**Identification of a crystal with a specified formation energy among crystals of space group Cmmm**

A formation energy of −1.070 eV/atom, within 0.100 eV/atom, is the target of this search among 14 crystals of space group Cmmm. For each candidate, the formation energy is obtained from a separate MACE-MPA-0 calculation in MACE 0.3.16.

The mean nearest-neighbour distance of each candidate, known from earlier calculations, is listed below.

| candidate | mean nearest-neighbour distance (Å) |
|---|---|
| ScSbO4 | 2.0200 |
| Hf3SnO8 | 2.1966 |
| TaGa | 2.8076 |
| Hf3NbO8 | 2.1840 |
| Ba3Zr2SnO9 | 2.2790 |
| Ni5Ge3 | 2.4298 |
| Co3Ni2Ru5 | 2.5909 |
| Hf3TiB4 | 2.3624 |
| NbW3Si8 | 2.6181 |
| NbWSi4 | 2.6371 |
| Y4TeSeO4 | 2.4657 |
| Bi4TeSO4 | 2.5349 |
| In3Ni2Ag | 2.6858 |
| LaBi2 | 3.3717 |

In earlier results for crystals of space group Cmmm, the formation energy is mostly higher when the mean nearest-neighbour distance is larger. The selection of candidates is based on this.

For Co3Ni2Ru5, the first candidate, the calculated formation energy is 0.185 eV/atom.

This result is above the target, so a crystal with a smaller mean nearest-neighbour distance is taken next: Ba3Zr2SnO9, whose mean nearest-neighbour distance is 2.2790 Å. It gives −3.035 eV/atom.

A linear estimate from the last two results places the target near a mean nearest-neighbour distance of 2.4693 Å. The closest remaining candidate is Y4TeSeO4, at 2.4657 Å, which yields −3.089 eV/atom.

Contrary to expectation, Y4TeSeO4 gives a value further from the target. This indicates that the mean nearest-neighbour distance is not all that counts, and further candidates are considered. A larger mean nearest-neighbour distance is sought in the next candidate because the last result lies below the target. This leads to Bi4TeSO4, with 2.5349 Å, which gives −1.044 eV/atom.

This crystal is therefore accepted as the one looked for, and the search is concluded.